The effective hole mass of YAl2GaN4 (P-42m) is to be brought to 1.627 mₑ, within 0.008 mₑ, by adjusting the shear strain between [110] and [001]. Each run is a PBEsol calculation in VASP. Results can be obtained at 0, +1.8, +3.6 and +5.4 % and at no other setting.

At +3.6 %, the starting point, the result is 1.711 mₑ. The result lies above the target. To learn which way to go, a second calculation is made at +1.8 %, giving 1.624 mₑ. The result meets the target within the tolerance, and the search stops here, after two runs.